Calculations with r2SCAN in the unnamed code are used to identify which of 14 crystals of space group P3m1 that contain sulfur has a maximum zone-centre phonon frequency without LO shift of 293 cm⁻¹, to within 6 cm⁻¹. They are done one candidate at a time. The following table gives the mean nearest-neighbour distance of the candidates, as obtained in earlier calculations.

```
candidate    mean nearest-neighbour distance (Å)
MgZn3S4                                     2.35
Zn5HgSe2S4                                  2.36
Zn2Cd2SeS3                                  2.42
Cd3SeS2                                     2.57
MgCdSeS                                     2.51
Mg3Zn3Se2S4                                 2.40
Zn4Te2SeS                                   2.47
Zn3TeSeS                                    2.44
ZnCd5Se3S3                                  2.53
Zn2CdHgS4                                   2.40
Hg4TeSe2S                                   2.66
Mg2SeS                                      2.48
Hg3Se2S                                     2.63
Hg3Te2S                                     2.70
```

The choice is guided by earlier results for crystals of space group P3m1 that contain sulfur, which show that those with a larger mean nearest-neighbour distance mostly have a lower maximum zone-centre phonon frequency without LO shift. For Hg3Te2S, taken first, the result is 237 cm⁻¹. The value is below the target, which points to a smaller mean nearest-neighbour distance. Accordingly, Cd3SeS2 (mean nearest-neighbour distance 2.57 Å) is calculated and gives 291 cm⁻¹. Since this is within the tolerance, this crystal is the one that was looked for.